# Determination of the strain along [100] under uniaxial stress at which PtRu11 (Pmm2) attains a target volume per atom

The aim is to find the strain along [100] under uniaxial stress at which the volume per atom of PtRu11 (Pmm2) equals 13.957 Å³ to within 0.008 Å³. Calculations were performed with PET-OMat-S in UPET 0.3.1. Calculations are available only at -0.75, 0, +0.75 and +1.5 %.

Starting at 0 %, the calculation gives 13.904 Å³. It is known that stretching a crystal usually gives it more volume. As the value so far is too low, the next run used +1.5 % and yielded 14.012 Å³. Drawing a straight line through the last two points places the target at about +0.74 %. The run at +0.75 %, the nearest available setting, gives 13.958 Å³. With this result inside the tolerance, the search is complete. It required three runs.